This brief looks among 9 crystals that contain silicon for one with a mean nearest-neighbour distance of 2.56 Å, with a tolerance of 0.03 Å. Runs use PBE in the unnamed code, one candidate at a time. Known values of the mean atomic mass for the candidates:

```
candidate          mean atomic mass (u)
PdSi (Pnma)                       67.25
Si6GeSn2PbC6 (Pm)                 47.36
Si8GeSn2C5 (P3m1)                 37.17
VPtRu3Si5 (P4mm)                  68.97
TiTa3Si6Ge2 (C2)                  75.37
Si5GeN8 (I-4)                     23.22
Si3N4 (P6_3/m)                    20.04
Si4GeSn3 (Pm-3m)                  67.64
Si2GeC (P6_3mc)                   35.20
```

I rely on a trend from earlier results for crystals that contain silicon: those whose mean atomic mass is higher mostly have a mean nearest-neighbour distance that is larger.

First, PdSi: 2.46 Å.

The result is below the target. Next is TiTa3Si6Ge2, whose mean atomic mass is higher at 75.37 u. It gives 2.57 Å.

It matches the target of 2.56 Å, and I stop after two runs.